The mean nearest-neighbour distance of HfTa2NbO8 (Imm2) depends on the strain along [010] under uniaxial stress, and the task is to find the setting at which it equals 1.994 Å within 0.001 Å. All calculations use r2SCAN in VASP. Only the settings -3, -2, -1 and 0 % are available for the runs.

Starting at 0 %, the calculation returns 2.014 Å. Stretching a crystal usually moves its atoms apart, as is known from physics. With the current value too high, this fixes the side on which the next setting lies, and -1 % was therefore run. Its result was 2.007 Å. By a linear estimate from the two most recent runs, the target lies at about -2.9 %. The calculation at the nearest available setting, -3 %, gives 1.995 Å. The value now agrees with the target of 1.994 Å within the tolerance, and the search is complete after three runs.

All runs described in this section appear in the following table, listed in the sequence in which they were made.

| strain (%) | mean nearest-neighbour distance (Å) |
|---|---|
| 0 | 2.014 |
| -1 | 2.007 |
| -3 | 1.995 |